## TaMoTe2S2 (P-6m2): reaching a target uniaxial stress by varying the strain along [0001] under uniaxial stress

This search concerns TaMoTe2S2 (P-6m2). We want its uniaxial stress to come to 0.44 GPa, within 0.09 GPa, by choosing the strain along [0001] under uniaxial stress. Each setting is calculated with vdW-DF-cx in SIESTA 5.4.2. The runs are limited to -1.6, -0.8, +0.8 and +1.6 %.

The first setting tried is +1.6 %. It yields 0.85 GPa.

Our value is too high. It is known that more stretching needs more tensile stress. This points to +0.8 % as the next setting. With +0.8 %, the value is 0.42 GPa. The result agrees with 0.44 GPa within the tolerance. The search ends after two runs.